Which of 11 crystals that contain niobium has a mean nearest-neighbour distance of 1.86 Å, within 0.03 Å? We calculate the mean nearest-neighbour distance one candidate at a time with r2SCAN in the unnamed plane-wave code. The table below gives the known mean atomic mass of each candidate.

| candidate | structure | mean atomic mass (u) |
|---|---|---|
| ZrNb2C | P6_3/mmc | 72 |
| NbGa3 | I4/mmm | 76 |
| Ta2NbBiO10 | Pm | 59 |
| Nb3W | P4/mmm | 116 |
| Nb2MoO8 | Cmm2 | 37 |
| NbAlRu2 | P4/mmm | 81 |
| BaNbSbO6 | P312 | 50 |
| Nb2SbC | P6_3/mmc | 80 |
| Nb3Si | P4_2/n | 77 |
| ZrHf2NbN4 | I-4m2 | 75 |
| TiTaNbCN2 | Pm | 60 |

Previous results for crystals that contain niobium suggest that their mean nearest-neighbour distance mostly rises with the mean atomic mass, being larger where the mean atomic mass is higher. This relation guided which candidates were tried. Starting with Nb3W, the calculated mean nearest-neighbour distance is 2.83 Å. The result is above the target, so Ta2NbBiO10, with a lower mean atomic mass of 59 u, is calculated next and gives 1.91 Å. The value exceeds the target, so the next candidate has a lower mean atomic mass. This is BaNbSbO6, with 50 u, and it gives 2.07 Å. Against the rule of thumb, the step to BaNbSbO6 moved the result away from the target. The mean atomic mass is therefore not all that matters, and we carry on. With the result too high, the search moves to Nb2MoO8, whose mean atomic mass of 37 u is lower, and obtains 1.84 Å. The search thus ends with this crystal as the one that was sought.